## Searching crystals that contain germanium for a target band gap

We screen 10 crystals that contain germanium for a band gap of 3.3 eV, with a tolerance of 0.1 eV. Each calculation uses PBE in VASP and treats a single candidate. Structural relaxation preceded these calculations and used PBEsol.

The following table gives the known mean atomic mass for all candidates.

\begin{tabular}{lrr}
\hline
candidate & structure & mean atomic mass (u) \\
\hline
Si3Ge3N8 & Pm & 29.6 \\
Ge4Sn3C & P-43m & 82.3 \\
Al2Ge2O7 & C2/c & 28.3 \\
Fe2Co4GePb & P4/mmm & 78.4 \\
GeSiC2 & R3m & 31.2 \\
TiNbSi3Ge & C222 & 49.6 \\
ZrTiSi3Ge & C222 & 49.3 \\
Si3GeO8 & P3 & 23.7 \\
Si3Ge2C & P3m1 & 40.3 \\
KLiGe2 & Imm2 & 47.8 \\
\hline
\end{tabular}

Previous results on crystals that contain germanium indicate that the band gap is mostly smaller where the mean atomic mass is higher. The search relies on this trend.

Our first candidate, Fe2Co4GePb, yields 0.0 eV. The result is too low. We therefore pick a crystal with a lower mean atomic mass: Si3Ge2C, at 40.3 u. It gives 0.0 eV. The value lies below the target, so we move to a lower mean atomic mass. Si3GeO8 has 23.7 u and gives 4.7 eV. A straight line through the last two results puts the target at a mean atomic mass of about 28.6 u. Among the remaining candidates, Al2Ge2O7 comes nearest, at 28.3 u. It gives 3.6 eV. A linear estimate from the last two results suggests a mean atomic mass near 29.6 u. The closest remaining candidate is Si3Ge3N8, with 29.6 u. Its result is 3.3 eV. The target, 3.3 eV, is thus met by this crystal. In total the search took five runs.